Which of 10 crystals of space group P3m1 that contain nitrogen has an elastic constant C11 of 363 GPa, within 10 GPa? Candidates are calculated one after another with MACE-MPA-0, run in MACE. Known volume per atom of the candidates, from previous calculations:

| candidate | volume per atom (Å³) |
|---|---|
| MgZrN2 | 13.1 |
| HfWCN | 11.2 |
| Al3In3As4N2 | 21.5 |
| NbRuN2 | 12.4 |
| HfW5CN5 | 10.4 |
| TaV2CN2 | 9.7 |
| MgHfN2 | 12.6 |
| MgTiN2 | 11.1 |
| TaNb4CN4 | 11.1 |
| TaW2CN2 | 10.4 |

The choice was guided by earlier results for crystals of space group P3m1 that contain nitrogen: where the volume per atom is larger, the elastic constant C11 is mostly lower.

The search starts with NbRuN2, for which an elastic constant C11 of 249 GPa is obtained. To bring the result up, HfW5CN5 is calculated next, with a smaller volume per atom of 10.4 Å³. It gives 598 GPa. From a straight line through the two latest results, a volume per atom of about 11.7 Å³ is expected to meet the target. HfWCN, with 11.2 Å³, is nearest among the remaining ones. Result: 362 GPa. This crystal meets the target. The search was completed in three runs.